12 crystals that contain cobalt. Looking for a Sommerfeld coefficient of 3.79 mJ/(K²·mol of atoms) (within 0.30 mJ/(K²·mol of atoms)). One calculation per candidate, PBEsol+DMFT in w2dynamics. Before these runs, all structures were relaxed with r2SCAN. The DMFT results are for the paramagnetic state at 600 K.

The table lists the maximum instantaneous d-shell moment for each candidate. These values come from earlier calculations.

| candidate | structure | max. instantaneous moment of a d shell (μB) |
|---|---|---|
| CoSn2 | I4/mcm | 1.392 |
| AlCoGe | half-Heusler | 1.311 |
| Al4CoIr2 | R-3m | 1.375 |
| ZrFeCo | Imma | 2.069 |
| Co3CuPd4O8 | R-3m | 1.824 |
| Al5Co | I4/mcm | 1.321 |
| Co3PtSi4 | R3 | 1.321 |
| Nb6CoRh | Pm-3 | 1.735 |
| Ti2Co3PtIr2 | C2/m | 1.586 |
| In4CoPd | P4/mmm | 1.427 |
| AlCoGe | Imma | 1.329 |
| CoPt4 | I4/m | 1.932 |

We pick using a trend seen before in crystals that contain cobalt. Those with a larger maximum instantaneous d-shell moment mostly have a larger Sommerfeld coefficient. The trend is not assumed beyond crystals that contain cobalt.

1. Al5Co first. Result: 0.73 mJ/(K²·mol of atoms).
2. Too low a result points to a larger maximum instantaneous d-shell moment, and Ti2Co3PtIr2, at 1.586 μB, is calculated next, yielding 3.35 mJ/(K²·mol of atoms).
3. This is below the target, so a crystal with a larger maximum instantaneous d-shell moment is next: Nb6CoRh, with 1.735 μB. It gives 2.43 mJ/(K²·mol of atoms).
4. Nb6CoRh breaks the trend. Cannot rely on maximum instantaneous d-shell moment alone. Search goes on. Under target, so larger maximum instantaneous d-shell moment next. Candidate Co3CuPd4O8, maximum instantaneous d-shell moment 1.824 μB. Result: 3.70 mJ/(K²·mol of atoms).

This is the one. We stop here.